Density of PtMo3 (Pm-3n) as a function of biaxial strain in the (111) plane

For PtMo3 (Pm-3n), the density depends on the biaxial strain in the (111) plane. This search finds the biaxial strain in the (111) plane that gives a density of 12.835 g/cm³, within 0.010 g/cm³. The calculations are done with PET-MAD-S 1.6 in UPET. Runs are possible only at the following settings: -1, 0, +1 and +2 %.

A first calculation is made at 0 %. It returns 12.931 g/cm³. The current value is too high. It is known that stretching a crystal usually lowers its density. The search therefore moves to +2 %, which gives 12.739 g/cm³.

The linear estimate through the two latest points is +1.0 %. Rounded to an available setting, this is +1 %. The calculation there gives 12.834 g/cm³. The target of 12.835 g/cm³ is reached within the tolerance. The search stops after three runs.

The table below lists all runs described above, in the order in which they were made.

```
strain (%),density (g/cm³)
0,12.931
2,12.739
1,12.834
```